BaPd2Sb2 (P4/mmm): the biaxial strain in the (001) plane at which a target mean nearest-neighbour distance is reached

This page records a search for the biaxial strain in the (001) plane that gives BaPd2Sb2 (P4/mmm) a mean nearest-neighbour distance of 2.8880 Å, within 0.0030 Å. All runs were made with PBEsol in VASP 6.6.1. Only the settings -2, -1, 0, +1 and +2 % can be used for the runs.

First, 0 % is tried. This gives 2.8677 Å.

It is known that stretching a crystal usually moves its atoms apart. With the current value too low, the search was therefore moved to +2 %, which gave 2.8975 Å.

A straight line through the last two runs reaches the target at about +1.4 %. The nearest available setting, +1 %, gives 2.8821 Å.

A setting that meets the tolerance was not found. The results at +1 % and +2 %, which are neighbours among the available settings, lie on either side of 2.8880 Å, and the one at +1 % is closest, with 2.8821 Å. By linear interpolation, 2.8880 Å would be reached at about +1.4 %.

The runs are summarised below in the order in which they were made.

| strain (%) | mean nearest-neighbour distance (Å) |
|---|---|
| 0 | 2.8677 |
| 2 | 2.8975 |
| 1 | 2.8821 |